Target volume per atom for Al5CuAg4 (P-6m2) and the pressure that gets there

Runs with PBEsol in GPAW 26.7.0 are used to pin down the pressure at which the volume per atom of Al5CuAg4 (P-6m2) equals 15.31 Å³, to within 0.03 Å³. We can run at 0, 1.5, 3 and 4.5 GPa and at no other settings.

We begin at 4.5 GPa, which gives 15.12 Å³. Current result too low. Physically, pressure lowers the volume per atom. That points towards 3 GPa, which returns 15.29 Å³. That is within the tolerance of the target, so the search stops here after two runs.